This workflow searches 9 crystals that contain iron for a net spin moment per atom of 0.24 μB, accepting results within 0.04 μB. Each candidate is calculated in turn with vdW-DF-C09 in SIESTA. These calculations start from structures that had already been relaxed with PBE. Values of density of states near the Fermi level from earlier calculations are available for all candidates:

```
candidate,structure,DOS within 0.2 eV of the Fermi level (states/eV per atom)
Fe5Co2Ni2Pd,P4/mmm,1.15
FeNiIr2,P4/mmm,1.26
FeNiPt2,P4/mmm,0.87
FeNiB2,I-4m2,0.63
TiFeO3,R-3,0.45
FePt,P4/mmm,0.68
FeNi,R-3m,0.91
FeNi,WC type,0.88
Fe2Co2Ni,C2/m,0.96
```

In earlier results for crystals that contain iron, crystals whose density of states near the Fermi level is higher mostly have a net spin moment per atom that is larger as well. This trend steers the search. First, FeNiPt2 is calculated, giving 1.19 μB. As the value exceeds the target, a crystal with a lower density of states near the Fermi level is chosen next. This is FeNiB2, at 0.63 states/eV per atom, and the result is 0.25 μB. This is the crystal the search was looking for, so it ends here.